A screen of crystals of space group P-4m2 for a chosen Young's modulus

Among 12 crystals of space group P-4m2, we look for a Young's modulus of 182.46 GPa. A deviation of up to 5.00 GPa is accepted. Candidates are calculated one by one with MACE-MPA-0+D3(BJ), using MACE. We already know the formation energy of every candidate from earlier calculations. Here they are.

| candidate | formation energy (eV/atom) |
|---|---|
| GaIn3As2P2 | -0.21 |
| KTiCuN2 | -0.61 |
| In2CuAgS4 | -0.51 |
| YGaN2 | -0.92 |
| Al3BP2N2 | -0.84 |
| GaAlSb2 | -0.10 |
| GaIn3Sb2As2 | -0.12 |
| YScN2 | -1.64 |
| Hf4Ti2SiGeO16 | -3.26 |
| GaIn3Bi2As2 | -0.03 |
| InAlSb2 | -0.06 |
| AlTlSb2 | 0.06 |

Among crystals of space group P-4m2, earlier results link formation energy and Young's modulus: those with a higher formation energy mostly have a lower Young's modulus. This helps us pick.

1. First candidate: GaIn3As2P2. Result: 69.20 GPa.
2. Below the target. Next candidate: YScN2, with a lower formation energy of -1.64 eV/atom. Result: 83.67 GPa.
3. The result is below the target. Next: a crystal with a lower formation energy, namely Hf4Ti2SiGeO16 (-3.26 eV/atom). Result: 182.17 GPa.

So this is the crystal we were looking for.